This search fixes the share of Se replaced by S for which MoSe2 (single layer) reaches a band gap of 1.494 eV, give or take 0.010 eV. Calculations: PBE, Quantum ESPRESSO 7.5. The setup allows runs at 0, 16.7, 50, 83.3 and 100 % and at no other settings.

First run at 83.3 %: 1.641 eV. Above target, direction unknown. Second run at 100 %: 1.665 eV.

We reverse direction and run at 16.7 %, since the last step goes the wrong way. Result: 1.493 eV. This meets the target of 1.494 eV, so no further runs are needed.